Calculations with PBEsol in Quantum ESPRESSO were used to find the biaxial strain in the (0001) plane at which GaAlN2 (P3m1) has a minimum direct gap of 2.84 eV, within 0.01 eV. Runs can only be carried out at the following settings: -1, -0.5, 0, +0.5 and +1 %.

The first run, at 0 %, gave 2.81 eV. Too low a value was obtained, and one run does not show which way to go. A second run at -1 % gave 2.86 eV. A linear estimate from the last two runs puts the target at about -0.60 %, so the nearest setting available, -0.5 %, was used next. It gave 2.84 eV. This lies within the tolerance, and the search was stopped after three runs.